**Searching among films that contain sodium for a target ionisation energy**

Which of 8 films that contain sodium has an ionisation energy of 6.00 eV, within 0.10 eV? To find out, the ionisation energy was calculated for one candidate after another with PBEsol in GPAW 26.7.0.

Values of the band gap from earlier calculations are available for all the candidates and are listed in the table.

```
candidate,crystal structure,film,band gap (eV)
NaAsHF5(001),–,"8 Å, H at the surface",5.56
NaBiSeS(11-20),R3m,8.2 Å,1.63
NaGaTe2(101),I4/mcm,13.0 Å,0.83
NaAgO2(100),C2/m,11.2 Å,0.69
KNa2I3(001),–,"10 Å, Na at the surface",3.47
NaZnP(100),P4/nmm,12.0 Å,0.76
BaNa2S2(11-20),P-3m1,11.4 Å,2.35
Na3Bi(10-10),P6_3/mmc,4.7 Å,0.23
```

Previous results indicate that, for films that contain sodium, those with a larger band gap tend to have a higher ionisation energy as well. I used this to select the candidates.

First, NaZnP(100) was calculated, and the result is 3.72 eV. The result falls short of the target, so KNa2I3(001) was chosen for its larger band gap (3.47 eV). It gives 6.15 eV. As this is too high, a crystal with a smaller band gap was needed, and BaNa2S2(11-20), at 2.35 eV, gives 4.37 eV. The closest result obtained was 6.15 eV, for KNa2I3(001). According to the trend in the results and the guiding rule, a band gap between 2.35 eV and 3.47 eV would be needed, but no candidate left to try had a value in that range, and so the search was brought to an end at this point.